# The elastic constant C44 of crystals of space group R32: locating a target value

Calculations with PBE in the unnamed plane-wave code are used to search 10 crystals of space group R32 for one with an elastic constant C44 of 23.92 GPa, within 3.00 GPa. Only one candidate is calculated at a time. Earlier calculations give the volume per atom of the candidates, which is tabulated below.

<table>
<tr><th>candidate</th><th>volume per atom (Å³)</th></tr>
<tr><td>TaInO3</td><td>15.264</td></tr>
<tr><td>Sc4S3O3</td><td>16.105</td></tr>
<tr><td>Sc4Se3O3</td><td>17.424</td></tr>
<tr><td>AlGaO3</td><td>9.403</td></tr>
<tr><td>GaInO3</td><td>11.603</td></tr>
<tr><td>ScAlO3</td><td>10.308</td></tr>
<tr><td>YInO3</td><td>14.084</td></tr>
<tr><td>YTlO3</td><td>15.040</td></tr>
<tr><td>ScInO3</td><td>12.591</td></tr>
<tr><td>GeSnO3</td><td>12.932</td></tr>
</table>

For crystals of space group R32, earlier results indicate that the elastic constant C44 is mostly lower where the volume per atom is larger. This trend is used in choosing the next candidate. The first candidate is GaInO3, and its elastic constant C44 is found to be 59.96 GPa. As the result is too high, TaInO3 is taken next, its volume per atom of 15.264 Å³ being larger. The calculation gives 25.40 GPa. This result is within the tolerance of the target, so the search among the crystals is complete.